Matching a set band gap within crystals that contain titanium

For 8 crystals that contain titanium, the question is which one has a band gap of 6.47 eV, give or take 0.07 eV. The band gap of each candidate is calculated in turn with PBEsol0 in PySCF. Before these calculations, the crystal structures had been relaxed with PBEsol.

Below, each candidate is shown with its mean atomic mass, which is available in advance.

<table>
<tr><th>candidate</th><th>structure</th><th>mean atomic mass (u)</th></tr>
<tr><td>PbTiO3</td><td>cubic perovskite</td><td>60.6</td></tr>
<tr><td>BaTiO3</td><td>cubic perovskite</td><td>46.6</td></tr>
<tr><td>TiSiO4</td><td>F-43m</td><td>23.3</td></tr>
<tr><td>TiPtSi</td><td>half-Heusler</td><td>90.3</td></tr>
<tr><td>SrTiO3</td><td>cubic perovskite</td><td>36.7</td></tr>
<tr><td>TiPtGe</td><td>half-Heusler</td><td>105.2</td></tr>
<tr><td>TiO2</td><td>I4_1/amd</td><td>26.6</td></tr>
<tr><td>TiPtSn</td><td>half-Heusler</td><td>120.6</td></tr>
</table>

Among crystals that contain titanium, a higher mean atomic mass has mostly gone with a smaller band gap in earlier results, and the search uses this as a guide. Starting with PbTiO3, the calculation gives 3.37 eV. With the result too low, TiSiO4 follows, having a lower mean atomic mass of 23.3 u. It gives 6.52 eV. This is the crystal that was looked for, so the search ends here.